For InSe (R3m) we ask which share of In replaced by Al gives a lattice parameter a of 4.075 Å within 0.004 Å. The answer comes from a series of rVV10 calculations carried out in the unnamed plane-wave code. The available settings are 0, 7.14, 12.5 and 25 %, and no others can be used for a run.

The first run, at 0 %, gives 4.117 Å. The first run used a setting at one end of the range, and its value came out too high. That leaves only settings on one side, so the next run uses 7.14 %, which gives 4.105 Å. Fitting a straight line through the last two results gives about 25.0 %. The next run is at 25 %, as close as we can get, and it gives 4.032 Å. A straight line through the last two runs reaches the target at about 14.5 %. The nearest setting available is 12.5 %, and it gives 4.073 Å. With this, we are within the tolerance of the target, and no further runs are needed.